Screening of crystals that contain iron for a chosen bulk modulus

This search looks through 11 crystals that contain iron for a bulk modulus of 211.91 GPa, within 5.00 GPa. I ran PBEsol calculations in Quantum ESPRESSO for one candidate after another. The formation energy of each candidate is known from earlier calculations and is listed below.

| candidate | formation energy (eV/atom) |
|---|---|
| AlFe2Si (Heusler) | −0.530 |
| FePd3 (P4/mmm) | −0.088 |
| FeNi (P4/mmm) | −0.064 |
| FeSeS (Pmn2_1) | −0.572 |
| CaFe2As2 (I4/mmm) | −0.569 |
| MnFe3 (Pmm2) | −0.039 |
| FeSeS (P2_12_12) | −0.554 |
| ZrFe2Si2 (I4/mmm) | −0.735 |
| Nb4Fe4SbAs3 (P-43m) | −0.503 |
| FeNi3 (Cu3Au type) | −0.089 |
| BaFe2P2 (I4/mmm) | −0.891 |

Among crystals that contain iron, earlier results indicate that a higher formation energy usually comes with a higher bulk modulus. This tells me which candidate to try. I began with FePd3, whose bulk modulus I calculated as 199.96 GPa. Since the value falls short of the target, I took MnFe3, whose formation energy is higher at −0.039 eV/atom. The result was 323.64 GPa. The result is above the target. Next came FeNi, with a lower formation energy of −0.064 eV/atom, which gave 209.61 GPa. With this result inside the tolerance, I have found the crystal, after three runs.